## A search over crystals with the spinel structure that contain oxygen for a given band gap

Using r2SCAN in GPAW, the band gap of 9 crystals with the spinel structure that contain oxygen is calculated one at a time until one comes to 1.6 eV, within 0.2 eV.

We already have the volume per atom of each candidate from earlier calculations. I have listed them here:

```
candidate  volume per atom (Å³)
MgAl2O4                    9.51
ZnRh2O4                   11.16
CdRh2O4                   12.30
MnAl2O4                    9.92
V2MnO4                    10.95
MnFe2O4                   10.91
MgGa2O4                   10.48
MnGa2O4                   10.88
CaCo2O4                   10.74
```

The choice was guided by earlier results for crystals with the spinel structure that contain oxygen, where those with a larger volume per atom mostly had a smaller band gap.

1. First came MnFe2O4. Its band gap came out at 0.0 eV.
2. The result lies below the target. The next candidate was MgGa2O4, with a smaller volume per atom of 10.48 Å³, and it gave 4.1 eV.
3. Drawing a straight line through the last two results, the target should lie near a volume per atom of 10.74 Å³. The closest remaining candidate is CaCo2O4 (10.74 Å³), which gave 1.7 eV.

Since that is close enough to 1.6 eV, this crystal is the one the search was meant to find, and the search ends after three runs.